Finding the pressure that gives Na3Y3Se5S (Cm) its desired lattice parameter a

Calculations with PBEsol, performed in Quantum ESPRESSO 7.5, are used to locate the pressure at which Na3Y3Se5S (Cm) has a lattice parameter a of 6.979 Å, within 0.007 Å. Calculations are available only at the following settings: 0, 1, 2 and 4 GPa.

The first run, at 0 GPa, gives 7.034 Å. It is well established that pressure usually shortens the lattice parameters. As the current result was too high, the setting 2 GPa was the sensible next choice, and it returned 6.957 Å. On a linear estimate from the last two runs, the target lies near 1.4 GPa. The nearest setting on offer is 1 GPa, with a result of 6.994 Å. No setting met the target. The results at 1 GPa and 2 GPa, which are neighbouring settings, bracket 6.979 Å, yet neither lies within the tolerance. The closer of the two is 1 GPa, at 6.994 Å, and a straight-line interpolation between them reaches the target near 1.4 GPa.

Taken together, the runs described above are set out in the table that follows, in chronological order.

```
pressure (GPa),a (Å)
0,7.034
2,6.957
1,6.994
```